## Finding the biaxial strain in the (0001) plane at which V3Sb2 (R-3m) reaches a wanted mean nearest-neighbour distance

For V3Sb2 (R-3m), we ask which biaxial strain in the (0001) plane gives a mean nearest-neighbour distance of 2.6436 Å, with a tolerance of 0.0020 Å, and answer it with r2SCAN runs in VASP 6.6.1. Runs can be performed at -2, -1, 0, +1 and +2 %, but not at any intermediate setting.

At 0 %, the first result is 2.6537 Å. The result so far is too high. Since stretching a crystal usually moves its atoms apart, we move to −2 %, which gives 2.6313 Å.

A straight line through the last two runs reaches the target at about −0.9 %. The nearest available setting, −1 %, gives 2.6432 Å. That result meets the target of 2.6436 Å within the tolerance, and we stop after three runs.

The runs are gathered in the table that follows, in the order they were performed.

| strain (%) | mean nearest-neighbour distance (Å) |
|---|---|
| 0 | 2.6537 |
| −2 | 2.6313 |
| −1 | 2.6432 |